Among 9 crystals of space group P6_3/mmc, the aim is a band gap of 2.0 eV within 0.1 eV. Candidates are calculated one after another with HSE06+D3 in VASP. For each candidate, earlier calculations provide the volume per atom:

```
candidate  volume per atom (Å³)
MoSe2                     20.11
AlS                       22.05
GaS                       21.97
WS2                       17.95
InS                       26.85
WSe2                      20.22
GaSe                      25.03
AlSe                      25.41
MoS2                      17.64
```

Among crystals of space group P6_3/mmc, a larger volume per atom has mostly gone with a larger band gap in earlier results, and the search uses this as a guide. For MoSe2, the first candidate, the result is 1.4 eV. The next candidate, GaSe, has a larger volume per atom (25.03 Å³), as the last result was too low. It gives 2.0 eV. GaSe meets the target with 2.0 eV, after two runs.